Setting the volume per atom of Si7C (P3m1) through the strain along [11-20] under uniaxial stress

The goal is a volume per atom of 17.337 Å³ for Si7C (P3m1), within 0.010 Å³. We look for the strain along [11-20] under uniaxial stress that gives it. The runs use Tersoff in LAMMPS 22 Jul 2025. The catch is that runs exist for -1.6, -0.8, 0, +0.8 and +1.6 % and for nothing in between.

First try: 0 %. That gives 17.459 Å³.

The value came out too high. What we know is that stretching a crystal usually gives it more volume. So -0.8 % is the sensible next step. It gives 17.395 Å³.

Use the last two points for a linear estimate. That gives about -1.52 %. The available setting nearest to it is -1.6 %, with 17.334 Å³.

This is close enough to 17.337 Å³. We are done, after three runs.